Which of 8 crystals that contain caesium has an elastic constant C12 of 81 GPa, to within 1 GPa? Each candidate is calculated in turn with LDA in GPAW. The candidates and their mean nearest-neighbour distance, taken from earlier calculations, are shown below.

| candidate | structure | mean nearest-neighbour distance (Å) |
|---|---|---|
| Cs2NaBiF6 | Fm-3m | 2.42 |
| CsSbO3 | cubic perovskite | 2.21 |
| CsKO | half-Heusler | 2.85 |
| CsPbCl3 | cubic perovskite | 2.98 |
| CsPbBr3 | cubic perovskite | 3.12 |
| CsMg4As2P | P4/mmm | 2.74 |
| Cs2TeCl6 | Fm-3m | 2.75 |
| CsPbI3 | cubic perovskite | 3.32 |

For crystals that contain caesium, previous results suggest that the elastic constant C12 is mostly lower when the mean nearest-neighbour distance is larger, and the candidates are chosen with this in mind.

The first calculation, for CsPbBr3, gives an elastic constant C12 of 7 GPa. The result falls short of the target, so a crystal with a smaller mean nearest-neighbour distance is needed. CsSbO3, with 2.21 Å, gives 81 GPa. This is the crystal that matches 81 GPa, so the search finishes here.